In2SeS (P-6m2): biaxial strain in the (0001) plane for a specified density

At which biaxial strain in the (0001) plane does In2SeS (P-6m2) have a density of 5.175 g/cm³, within 0.010 g/cm³? This is determined with r2SCAN+rVV10 calculations in VASP. Only the following settings are available for runs: -2, -1, 0 and +2 %.

Run 1 is at 0 %: 5.046 g/cm³. The value is too low. Since stretching a crystal usually lowers its density, the next run uses -1 %, which gives 5.111 g/cm³.

A straight line through the last two runs reaches the target near -2.0 %. The nearest available setting, -2 %, gives 5.181 g/cm³. With this result inside the tolerance, the search ends. It took three runs.